## Tuning the mean nearest-neighbour distance of AlGa7As8 (Cm) by biaxial strain in the (100) plane

Which biaxial strain in the (100) plane gives AlGa7As8 (Cm) a mean nearest-neighbour distance of 2.4465 Å, within 0.0020 Å? Runs with GFN1-xTB in tblite are used to find it. Runs are available only at -2, -1, 0, +1 and +2 %.

The first run, at 0 %, gives 2.4756 Å. So far the result is too high. Because stretching a crystal usually moves its atoms apart, the search moved to -2 %. That run gave 2.4476 Å. The target is met at -2 %, with 2.4476 Å.